**Screening crystals of two elements for longitudinal speed of sound**

Among 14 crystals of two elements, one with a longitudinal speed of sound of 9.739 km/s, to within 0.200 km/s, is sought. Each candidate is calculated in turn with MEAM in LAMMPS. Earlier calculations give the mean nearest-neighbour distance for every candidate, as listed below.

```
candidate  structure  mean nearest-neighbour distance (Å)
FePd            P3m1                               2.5989
Si7C           P-43m                               2.1687
Co5Pd3          C2/m                               2.5759
Cu5Pt           C2/m                               2.5642
Co2Cu           C2/m                               2.5009
NiPd         WC type                               2.6507
CoPt            Pmma                               2.6598
Co3Pd2          C2/m                               2.5777
CoCu2       fluorite                               2.3884
AlPt           P2_13                               2.5627
Ni3Cu4          C2/m                               2.5126
Cr5Co           Cmmm                               2.4318
Si5C3          P-43m                               2.0025
NiPd5          P-3m1                               2.6785
```

Among crystals of two elements, a larger mean nearest-neighbour distance has mostly gone with a lower longitudinal speed of sound in earlier results. The search uses this to pick the next candidate.

1. The search starts with CoPt, which gives 4.569 km/s.
2. The target lies above this value, so Si5C3, at a smaller mean nearest-neighbour distance of 2.0025 Å, is calculated next: 9.607 km/s.

This is the crystal sought. The search took two runs.